# Finding a crystal with a set density among crystals of two elements

This search runs through 13 crystals of two elements one by one. It stops at a density of 5.9 g/cm³, within 0.3 g/cm³. All calculations use LDA in VASP.

The mean atomic mass of all candidates is already at hand:

| candidate | structure | mean atomic mass (u) |
|---|---|---|
| Al3Cu | Cu3Au type | 36 |
| KI | CsCl type | 83 |
| ScAg3 | Fm-3m | 92 |
| Mg2Sn | antifluorite | 56 |
| Ni3Pt | Cu3Au type | 93 |
| GeSe | R3m | 76 |
| HfO2 | P4_2/nmc | 70 |
| SnO | zinc blende | 67 |
| Sr2C | antifluorite | 62 |
| Li5Mg | P-62m | 10 |
| Nb3Pd | Cmmm | 96 |
| MgS | rock salt | 28 |
| ZrO2 | fluorite | 41 |

Earlier results for crystals of two elements show a trend. Those with a higher mean atomic mass mostly have a higher density. This guides the choice. Li5Mg is calculated first. It gives 0.9 g/cm³. Too low. Mg2Sn, with a higher mean atomic mass of 56 u, comes next. It yields 3.8 g/cm³. Fitting a straight line to the last two points gives a mean atomic mass of about 89 u. ScAg3, at 92 u, is the nearest match left. It yields 9.0 g/cm³. A straight line through the last two results points to a mean atomic mass of roughly 71 u. Among those left, HfO2 is nearest with 70 u. Its result is 11.1 g/cm³. The rule of thumb fails for HfO2. The result moved away from the target. The mean atomic mass is only a partial guide. Since the value is too high, the search moves to Sr2C, whose mean atomic mass is lower at 62 u. Its result is 4.5 g/cm³. A straight line through the last two results puts the target at a mean atomic mass of about 64 u. Of the remaining candidates, SnO comes nearest, at 67 u. It gives 6.0 g/cm³. This is the crystal sought. The search ends after six runs.